## The biaxial strain in the (110) plane at which Si2Sn (I-4m2) attains a given mean nearest-neighbour distance

The task is to find the biaxial strain in the (110) plane that brings the mean nearest-neighbour distance of Si2Sn (I-4m2) to 2.5014 Å, within 0.0020 Å, with r2SCAN calculations in VASP. Calculations are available only at -1.6, -0.8, 0, +0.8 and +1.6 %.

The first run, at 0 %, gives 2.4934 Å. The value so far is too low. Since stretching a crystal usually moves its atoms apart, the next setting is +0.8 %, which gives 2.5013 Å. This is close enough to the target, and two runs suffice.